At which biaxial strain in the (001) plane does the strain normal to the plane of MgZnO2 (P-4m2) reach −1.418 %, within 0.300 %? I answer this with rigid-ion Morse calculations in LAMMPS. Only the following settings can be used for a run: -1.5, -0.75, +0.75 and +1.5 %.

Starting at −0.75 %, I get 1.224 %. The value so far is too high. Since a crystal that is stretched in a plane usually gets thinner across it, I moved to +0.75 %, which gave −1.274 %. With that, the target is met and no further runs are needed.